The goal is a change in volume per atom of −7.40 %, within 0.10 %. The candidates are 11 point defects in crystals that contain indium. We compute them one by one using GFN1-xTB in tblite. We start from what earlier calculations give us. That is the distance to the site's neighbours of every candidate, listed below.

| candidate | crystal structure | defect | mean distance to neighbours (Å) |
|---|---|---|---|
| In5AsP4 | R3m | 25% S | 2.617 |
| InP | zinc blende | Te-doped, cell of 32 atoms | 2.650 |
| Ga3InAs4 | P-43m | Mg-doped, cell of 32 atoms | 2.473 |
| AlInAsP | R3m | Mg-doped, −1.5% biaxial strain in the (0001) plane, cell of 28 atoms | 2.489 |
| Al2GaIn2P5 | R3m | Ge-doped, cell of 40 atoms | 2.396 |
| In5As4P | R3m | Se-doped, cell of 30 atoms | 2.682 |
| GaIn3P4 | R3m | 25% Se | 2.605 |
| Al2Ga2InAs5 | R3m | Zn-doped, cell of 30 atoms | 2.550 |
| AlGa3InAs5 | Imm2 | 20% Si | 2.508 |
| Ga4InAs5 | I-4 | 25% Be | 2.280 |
| AlGa4InAs6 | P3m1 | 16.7% S | 2.532 |

For point defects in crystals that contain indium, a larger distance to the site's neighbours mostly goes with a larger change in volume per atom. That is what earlier results show. So it guides which candidate we pick. We start with Mg-doped AlInAsP. The result is −0.03 %. The value is above the target. Next comes a crystal with a smaller distance to the site's neighbours: Ga4InAs5 with 25% Be, at 2.280 Å. Its result is −7.43 %. That is close enough to the target. This crystal is the one, and it took two runs to find.